I looked for the share of In replaced by Ga at which InN (wurtzite) has an entropy at 298 K of 22.40 J/(K·mol of atoms), allowing 0.30 J/(K·mol of atoms) either way, using r2SCAN in VASP. The calculations can only be carried out at 0, 25, 50, 75 and 100 %, so the answer is limited to these settings.

The first run, at 100 %, gave 16.04 J/(K·mol of atoms). 75 % was tried next, because the first run, made at the end of the range of settings, gave a value that was too low and left candidates on one side only. It gave 17.85 J/(K·mol of atoms). This was a step in the right direction but not a sufficient one, so I went on to 50 %. It gave 19.48 J/(K·mol of atoms). A linear estimate from the last two runs places the target at about 5 %. I ran the nearest available setting, 0 %, and obtained 22.54 J/(K·mol of atoms). As this is within the tolerance, no further runs were needed. The search took four runs in total.